For Ge (diamond), the pressure giving a density of 5.8 g/cm³, within 0.1 g/cm³, was sought. The runs used PBEsol in GPAW. Runs were available for 0, 2, 4 and 8 GPa, and only for these.

The run at 4 GPa came first and yielded 5.5 g/cm³. 8 GPa was run next and gave 5.8 g/cm³. It lay on the side indicated by physics, since pressure raises the density and the value so far had been too low. The search ended here, since the result was within the tolerance.